### A target elastic constant C13 among crystals of three elements

This exercise looks for an elastic constant C13 of 87.40 GPa, within 5.00 GPa, among 12 crystals of three elements. Candidates are run one after the other with PET-OMat-S in UPET 0.3.1. Earlier calculations give the mean nearest-neighbour distance for every candidate. These values are collected in the following table.

```
candidate,mean nearest-neighbour distance (Å)
Ti3NbCu2 (P4/mmm),2.715
NbZnNi2 (P4/mmm),2.571
Zr3Nb2Al (R32),3.019
AlCuPt (P3m1),2.562
ZrWB4 (P-6m2),1.980
HgPb2Te3 (P-3m1),3.192
EuSiN2 (P3m1),1.891
Al2Cu2Pt (R3m),2.583
VRu4Ge (P-6),2.448
GaAgSe2 (P-4m2),2.525
Eu3BiP (P-6m2),2.984
AlGaBi2 (P3m1),2.796
```

For crystals of three elements, earlier results link a larger mean nearest-neighbour distance to a lower elastic constant C13 in most cases. The choice of candidates follows this rule.

The search begins with HgPb2Te3, which gives 32.08 GPa.

This is too low, so the next candidate has a smaller mean nearest-neighbour distance: AlGaBi2, with 2.796 Å. It gives 17.55 GPa.

The rule of thumb fails for AlGaBi2, whose result moved away from the target. Since the mean nearest-neighbour distance is not the only factor, we keep searching. We need a higher value and therefore a smaller mean nearest-neighbour distance. The next candidate, VRu4Ge (2.448 Å), yields 143.08 GPa.

A straight line through the last two results puts the target at a mean nearest-neighbour distance of about 2.602 Å. Of those left, Al2Cu2Pt comes nearest (2.583 Å), and it gives 89.69 GPa.

The result matches the target of 87.40 GPa, so this is the crystal sought. The search ends after four runs.